At which biaxial strain in the (001) plane does the band gap of ZrTi2Pb3O9 (P4mm) reach 3.37 eV, within 0.01 eV? Calculations with B3LYP in VASP are used to answer this question. Before these calculations, the structures were relaxed with a different method, PBE. Calculations are available only at the following settings: 0, +0.75, +1.5 and +2.25 %.

An initial run is made at 0 %, and it gives 3.43 eV. Since the first run already used an extreme setting and its result came out too high, there was no choice about the direction of the next step. That step was +1.5 %, with a result of 3.37 eV. The value is acceptably close to 3.37 eV, and no further runs are required.